Which of the crystals that contain cadmium has the wanted formation energy

There are 10 crystals that contain cadmium to choose from. We look for one with a formation energy of −1.0808 eV/atom, within 0.0400 eV/atom, calculating one candidate at a time with PBE in VASP 6.6.1. The table below lists the mean atomic masses of the candidates, which are already known.

```
candidate            mean atomic mass (u)
Zn3Cd5SeS7 (P3m1)                      66
HfCdNi (P-62m)                        117
Cd4Co3 (C2/m)                          89
ZnCdHgSe3 (Cm)                        103
Ta2Cd2O7 (Fd-3m)                       64
Cd2HgSe3 (P3m1)                       110
CdPbSe2 (P3m1)                        119
In2CdSe4 (Ama2)                        94
Cd4AgAu3Sb4 (P-43m)                   136
BaZnCd2O4 (P4/mmm)                     61
```

The choice is guided by a trend seen in earlier results for crystals that contain cadmium. In these, the formation energy is mostly higher where the mean atomic mass is higher.

The search starts with CdPbSe2. The result is −0.4837 eV/atom.

The next candidate, In2CdSe4, has a lower mean atomic mass of 94 u, since the last result was too high. It gives −0.5631 eV/atom.

Too high a result points to a crystal with a lower mean atomic mass. The choice is Zn3Cd5SeS7, with 66 u. It yields −0.6543 eV/atom.

This is too high, so a crystal with a lower mean atomic mass comes next. It is BaZnCd2O4, with a mean atomic mass of 61 u, and it gives −1.0625 eV/atom.

The result falls within the tolerance around the target. This crystal is therefore the one looked for, found after four runs.